Calculations with PBEsol in the unnamed code determine at which isotropic strain the shortest interatomic distance of CdCu2GeSe4 (I-42m) comes to 2.382 Å within 0.004 Å. The available settings are limited to 0, +0.75, +1.5, +2.25 and +3 %.

The search begins at +3 %, which gives 2.458 Å. The current value is too high. Since stretching the lattice lengthens the bonds, the next run uses +1.5 % and gives 2.420 Å. The last two runs define a straight line that meets the target at about 0.00 %. We therefore calculate at 0 %, the nearest option, which gives 2.382 Å. This lies within the tolerance of the target, and the search ends here.

The table that follows gives each run described above, in chronological order.

```
strain (%)  shortest distance (Å)
3                           2.458
1.5                         2.420
0                           2.382
```